We want the in-plane stress of TiCo6Ge6 (P6/mmm) to be 3.81 GPa, give or take 0.80 GPa. The setting we change is the biaxial strain in the (11-20) plane. Each run is a PBEsol calculation in VASP 6.6.1. The calculations can be done at -2, -1, +1 and +2 %. No other settings are available.

First run: at -1 %, we get -4.41 GPa. The last value was too low. Since more stretching needs more tensile stress, the right move is toward +2 %. The result there is 7.67 GPa. Using a straight line through the last two runs, we expect the target near +1.0 %. The closest setting is +1 %, and it gives 4.02 GPa. The search ends here, after three runs, since this result meets the target within the tolerance.

The following table sums up the runs. Rows follow the order in which they were made.

| strain (%) | in-plane stress (GPa) |
|---|---|
| -1 | -4.41 |
| 2 | 7.67 |
| 1 | 4.02 |